**Adjustment of share of Ti replaced by Ge toward a set mean nearest-neighbour distance for TiO2 (P6_3/mmc)**

At which share of Ti replaced by Ge does the mean nearest-neighbour distance of TiO2 (P6_3/mmc) come to 1.7247 Å, within 0.0050 Å? This was answered with LDA calculations in CP2K. Runs were possible only at 0, 25, 50, 75 and 100 %.

The search started at 75 %, which gave 1.7057 Å. Since the result was too low and the direction was not yet known, a run at 25 % was added. It returned 1.7552 Å. A straight line through the last two runs reached the target at about 56 %. The nearest available setting, 50 %, gave 1.7224 Å. The result fell inside the tolerance, so no further runs were made. The search took three runs.